# Finding a crystal with a given formation energy among crystals of space group P3m1

Which of 12 crystals of space group P3m1 has a formation energy of -0.83 eV/atom, within 0.06 eV/atom? The formation energy is calculated for one candidate at a time, with PBE in ABINIT.

Each candidate has a known mean nearest-neighbour distance from earlier calculations. See the table.

| candidate | mean nearest-neighbour distance (Å) |
|---|---|
| Al3PN2 | 1.9792 |
| ZnHgBiBr | 2.7395 |
| Ga6SbAs2P3 | 2.4381 |
| TaWMo | 2.7699 |
| In6SbAs2P3 | 2.6324 |
| HgSiSbN | 2.1075 |
| HfSn3O8 | 1.9311 |
| MgZnTe2 | 2.7254 |
| HfTiSn2O8 | 1.8806 |
| AlGaInSb3 | 2.7191 |
| Al2PN | 2.0373 |
| Al6SbAs2P3 | 2.4345 |

Earlier results for crystals of space group P3m1 show that a larger mean nearest-neighbour distance mostly goes with a higher formation energy. We use this to choose.

1. The first candidate is Al2PN. Its formation energy comes out as -0.68 eV/atom.
2. Too high. Next is Al3PN2, whose mean nearest-neighbour distance is smaller (1.9792 Å). The result is -0.84 eV/atom.

This crystal fits. The search stops here.